### Se2C (Pa-3): effective hole mass against pressure

Goal: the pressure where Se2C (Pa-3)'s effective hole mass comes to 0.61 mₑ, within 0.03 mₑ. Calculations are done with r2SCAN+rVV10 in the unnamed code. We can run the calculation at 0, 1.5, 3 and 6 GPa only.

Start at 0 GPa. The result is 1.16 mₑ.

The first value was too high, and it came from an end setting. Only one direction is open. The next run uses 1.5 GPa and gives 0.90 mₑ.

A linear estimate from the last two runs gives about 3.2 GPa. The closest setting we can use is 3 GPa. The result is 0.77 mₑ.

The last two runs give a straight line. It reaches the target at about 4.8 GPa. We run at 6 GPa, the nearest setting, and get 0.62 mₑ.

This meets the target 0.61 mₑ. No further runs are needed.